### ScInO3 (R-3): mean nearest-neighbour distance as controlled by thickness of a film with (0001) faces

The question addressed here is what thickness of a film with (0001) faces gives ScInO3 (R-3) a mean nearest-neighbour distance of 2.060 Å, to within 0.001 Å. Each step is a calculation with PBEsol, carried out in GPAW. The available settings are limited to 4.8, 9.6, 14.3 and 19.1 Å.

A first calculation at 19.1 Å returns 2.063 Å. The first run used a setting at one end of the available range, and its value was too high. Only settings on one side therefore remain, and the next is 14.3 Å, which gives 2.060 Å. The value is accepted, being within the tolerance, and the search ends.